For SiGe3Sn2N8 (Pm), the volume per atom should come to 13.37 Å³, within 0.01 Å³. Calculations with r2SCAN in VASP 6.6.1 determine the strain along [001] under uniaxial stress needed. Calculations are available only at the following settings: -2, -1, 0, +1 and +2 %.

The first run, at 0 %, gives 13.32 Å³. The value so far is too low. Since stretching a crystal usually gives it more volume, the next run moves to +1 %, which gives 13.38 Å³. Here the result meets the tolerance, and the search ends. Exactly 13.37 Å³ would follow at about +0.83 %, interpolated between the runs.